The task is to find which of 12 crystals of space group P-4m2 has a minimum direct gap of 1.586 eV, within 0.100 eV. The minimum direct gap is calculated for one candidate at a time, with G0W0@PBE in VASP. All structures had first been relaxed with PBEsol. Each candidate's mean atomic mass is given in the following table.

```
candidate    mean atomic mass (u)
B2BiAs                       76.4
Cd2TeS                       96.1
MgZnTe2                      86.2
NbAlO4                       30.6
NbInO4                       45.3
Al3InSb2As2                  73.6
CdHgS2                       94.3
ZrHfTi2O8                    41.1
ZnCdSe2                      83.9
KLiH2O2                      13.3
Zr3TiO8                      37.5
NbGaO4                       37.8
```

Among crystals of space group P-4m2, a higher mean atomic mass mostly goes with a smaller minimum direct gap. Earlier results show this. The choice of candidate follows from it.

The first candidate is Zr3TiO8. Its minimum direct gap comes out at 3.883 eV. The result is too high. Next comes B2BiAs, with a higher mean atomic mass of 76.4 u. Its value is 1.195 eV. The last two results suggest, on a straight line, a mean atomic mass of about 70.7 u. The nearest candidate still open is Al3InSb2As2 (73.6 u). Its result is 1.544 eV. The match is found. The search ends here, after three runs.